Choosing the biaxial strain in the (001) plane for a target minimum direct gap in TiSnPb2O6 (Fm-3m)

Our goal here: a minimum direct gap of 2.63 eV for TiSnPb2O6 (Fm-3m), within 0.01 eV, by choosing the right biaxial strain in the (001) plane. All runs are done with r2SCAN+SOC in the unnamed plane-wave code. Calculations are limited to this set: -2.25, -1.5, -0.75 and 0 %.

The first setting is 0 %, which gives 2.81 eV. The first run, at the outermost setting, gave a value that is too high. With that, the search can only move in one direction. Next comes −0.75 %, with a result of 2.76 eV. A linear estimate from the last two runs points to about −2.70 %. We take −2.25 %, the closest available setting, and get 2.63 eV. This is within the tolerance of the target, so the search stops here.